# Biaxial strain in the (001) plane needed for a given Fermi velocity in Al2CoRu (P4/mmm)

Calculations with PBEsol, run in VASP 6.6.1, were used to find the biaxial strain in the (001) plane that brings the Fermi velocity of Al2CoRu (P4/mmm) to 3.820 ×10⁵ m/s, allowing a deviation of 0.020 ×10⁵ m/s. Calculations for this entry are available only at -2.4, -1.6, -0.8 and 0 %.

The first run, at −1.6 %, gives 4.102 ×10⁵ m/s.

The result is above what is sought. To learn which way the setting should change, a second calculation is done at −0.8 %, which gives 3.971 ×10⁵ m/s.

A linear estimate from the last two results puts the target near +0.12 %, so the next run is at 0 %, the closest setting available, and gives 3.833 ×10⁵ m/s.

The value is close enough to the target of 3.820 ×10⁵ m/s, which ends the search after three runs.